Using VASP 6.6.1 with r2SCAN+rVV10, I searched for the pressure at which the lattice parameter b of TaPtSe4 (P2/m) comes to 3.6146 Å, within 0.0020 Å. Calculations were possible at 0, 1, 2 and 3 GPa, and at no other settings.

First run at 2 GPa: 3.6256 Å. Pressure usually shortens the lattice parameters. Given that the value is too high, 3 GPa is the sensible next setting, and it gives 3.6147 Å. This one is inside the tolerance, and the search ends with two runs.